Which of the crystals of space group R-3m meets a target formation energy

Target: a formation energy of -0.368 eV/atom, within 0.030 eV/atom. Candidates: 10 crystals of space group R-3m. Method: LDA in SIESTA, one calculation per candidate.

From previous calculations, the mean nearest-neighbour distance of every candidate is known. The table lists them.

| candidate | mean nearest-neighbour distance (Å) |
|---|---|
| TiTa | 2.878 |
| Mg2GaNi3 | 2.485 |
| MgAg | 2.843 |
| Ge5Se3S2 | 2.733 |
| Zr3TiN4 | 2.215 |
| LiCu3O2 | 1.782 |
| Cu3Pt | 2.499 |
| Pb4As2Te2S5 | 2.853 |
| GaAlAs2 | 2.627 |
| V3Sb2 | 2.614 |

Earlier results for crystals of space group R-3m show that those with a larger mean nearest-neighbour distance mostly have a higher formation energy, which helps guide the choice.

For the first candidate, LiCu3O2, the calculated formation energy is -0.902 eV/atom. That is too low, so a crystal with a larger mean nearest-neighbour distance is next: Zr3TiN4, whose mean nearest-neighbour distance is 2.215 Å. It gives -2.385 eV/atom. The value for Zr3TiN4 drifted away from the target despite its mean nearest-neighbour distance. So mean nearest-neighbour distance is not all that matters, and the search carries on. Since the value falls short, we turn to TiTa, with a larger mean nearest-neighbour distance of 2.878 Å. The result is 0.168 eV/atom. A linear estimate from the last two results points to a mean nearest-neighbour distance of about 2.739 Å. The closest remaining candidate is Ge5Se3S2 (2.733 Å), which gives -0.365 eV/atom. This crystal fits the target, and the search ends here.